The uniaxial stress of NiPt (P2) depends on the strain along [001] under uniaxial stress. We look for the setting that gives 1.57 GPa, within 0.30 GPa. Each run uses MEAM in LAMMPS 22 Jul 2025. We can run the calculation only at -1.6, -0.8, +0.8 and +1.6 %.

We start at -0.8 %. The result is -1.75 GPa.
Here more stretching needs more tensile stress. Our result is too low, so +1.6 % is the sensible next step. It yields 3.34 GPa.
Fit a straight line to the last two points. It predicts the target at about +0.77 %. At +0.8 %, the nearest setting, we obtain 1.70 GPa.
This lies within the tolerance of the target, so the search ends.

For reference, the table collects all runs in order.

```
strain (%)  uniaxial stress (GPa)
-0.8                        -1.75
1.6                          3.34
0.8                          1.70
```